### Target minimum direct gap search in crystals that contain germanium

Using GPAW with PBEsol+D3(BJ), candidates from 12 crystals that contain germanium are calculated one by one until one has a minimum direct gap of 4.423 eV within 0.100 eV. Structures used here were relaxed beforehand with r2SCAN. For guidance, the known mean atomic mass of each candidate appears in the following table.

```
candidate	structure	mean atomic mass (u)
AgGeBO4	I-4	36.47
SiGeO4	P-6m2	27.45
ZnGe2O3	C2/m	43.11
Li4GeCO6	C2	17.37
Li2MgGeSe4	I-42m	53.34
KGeI3	cubic perovskite	98.49
K2GeSnCl6	Pm	48.22
SiGeO4	P2_1/c	27.45
GeSn3O8	Immm	46.40
SiGe3O8	Cmmm	31.16
Si6GeC5	P31m	25.10
ZnGeO3	R-3c	37.20
```

Among crystals that contain germanium, earlier results show that a higher mean atomic mass mostly goes with a smaller minimum direct gap, and the choice follows this.

For KGeI3, the first candidate, the minimum direct gap is 0.359 eV.

With the value too low, SiGe3O8 is tried next for its lower mean atomic mass of 31.16 u. Result: 2.116 eV.

Since the result falls short of the target, Li4GeCO6 follows, with a lower mean atomic mass of 17.37 u, and yields 4.369 eV.

With a result matching 4.423 eV, this crystal is the one looked for. It took three runs.